At which pressure does the change in volume per atom of AlP (zinc blende) come to -6.04 %, within 0.30 %? Calculations with PBEsol in SIESTA answer this. The data set covers 2, 4, 6 and 8 GPa and no intermediate settings.

First, at 8 GPa: -7.73 %.

With the first run at an extreme setting and a result below the target, there is no room to go further out. The search continues with 6 GPa and obtains -6.06 %. With the target of -6.04 % met within the tolerance, the search ends.